Among 15 single layers, a crystal is sought whose effective electron mass is 0.894 mₑ, to within 0.040 mₑ. For this purpose the effective electron mass is calculated candidate by candidate with PBE using SIESTA. Values of the band gap are available from earlier calculations for all candidates and are summarised in the following table.

\begin{tabular}{lr}
\hline
candidate & band gap (eV) \\
\hline
Hf4SeS7 & 1.091 \\
BaBi2Te4 & 1.123 \\
PbBi2Te4 & 1.121 \\
PbI2 & 2.653 \\
SiF4 & 6.467 \\
Sn4SeS7 & 1.317 \\
MnI2 & 1.325 \\
YCl3 & 4.994 \\
PbBr2 & 2.846 \\
PbCl2 & 3.096 \\
BiCl3 & 3.297 \\
InSbTeSe2 & 0.758 \\
BiSbTeSe2 & 0.827 \\
GaSBr & 1.485 \\
GeF4 & 3.801 \\
\hline
\end{tabular}

Earlier results for single layers show that those with a larger band gap mostly have a larger effective electron mass. This is used to guide the choice of candidates. A value of 0.369 mₑ results for Sn4SeS7, the first candidate. This result is too low, so a crystal with a larger band gap is taken next: PbBr2, with a band gap of 2.846 eV. It gives 0.365 mₑ. For PbBr2, the result departs from the target instead of approaching it. The band gap therefore cannot be the sole guide, and the search goes on. A crystal with a larger band gap is needed because the last value is too low. The choice falls on YCl3 (band gap 4.994 eV), which gives 2.389 mₑ. A straight line through the last two points meets the target at a band gap of about 3.407 eV. The candidate nearest to this among those left is BiCl3 (3.297 eV), which gives 0.882 mₑ. The target of 0.894 mₑ is met within the tolerance, and the search among the crystals ends here.